Which of 14 crystals that contain titanium has a density of states near the Fermi level of 0.88 states/eV per atom, within 0.03 states/eV per atom? To answer this, the density of states near the Fermi level is calculated with r2SCAN in the unnamed code for one candidate after another.

The table below lists the volume per atom of every candidate, taken from earlier calculations.

```
candidate	structure	volume per atom (Å³)
TiAl2Pt	P4/mmm	15.218
TiAl2Ag	P3m1	16.425
TiRuGe	P4/nmm	16.116
TiTaCN	P-6m2	10.728
TiW2	I4/mmm	15.924
MgTi	R-3m	19.079
TiWCN	R3m	10.046
KTi2FeO6	P4/mmm	11.245
TiWBC	R3m	10.630
HfTiN2	P-6m2	10.591
Ba2TiRuO6	P4/mmm	12.715
TiMoSi	P3m1	15.949
Ti2CoCu	P4/mmm	13.512
TiTaN2	P-6m2	10.066
```

In earlier results for crystals that contain titanium, the volume per atom and the density of states near the Fermi level mostly rise together, so that a larger volume per atom tends to mean a higher density of states near the Fermi level. The candidates are picked with this in mind.

1. A first calculation for HfTiN2 gives a density of states near the Fermi level of 0.27 states/eV per atom.
2. That is too low. A candidate with a larger volume per atom is needed, so TiAl2Ag (16.425 Å³) comes next and gives 0.89 states/eV per atom.

This is the crystal the search was looking for.